Using SIESTA with PBE, runs for LiTi2BiO6 (R3) at different values of biaxial strain in the (0001) plane are made until the minimum direct gap comes within 0.01 eV of 2.74 eV. Relaxation of the structures was done separately, with PBEsol, ahead of these runs. We can run at -1.5, 0, +1.5 and +3 %, with nothing in between.

Run 1, at 0 %, comes out at 2.82 eV.

The value lies above the target. Since one run cannot tell which direction helps, a second is made at -1.5 %, with 2.87 eV.

A straight line through the last two runs reaches the target near +2.4 %. The nearest available setting is +3 %, which gives 2.74 eV.

This meets the tolerance. Search finished.